The aim is to find the pressure that gives BaO (rock salt) a band gap of 1.84 eV, to within 0.01 eV. Runs with PBEsol in FLEUR MaX-R8.1 settle the question. Runs are available only at the following settings: 0, 1.5, 3 and 6 GPa.

The first calculation is done at 1.5 GPa and comes out at 1.76 eV. That is too low. One run does not show which way to go, so a second run follows at 3 GPa. It gives 1.69 eV. Drawing a straight line through the last two results puts the target near -0.2 GPa. The closest setting on offer is 0 GPa, and it gives 1.84 eV. This is close enough to 1.84 eV, so no further runs are needed.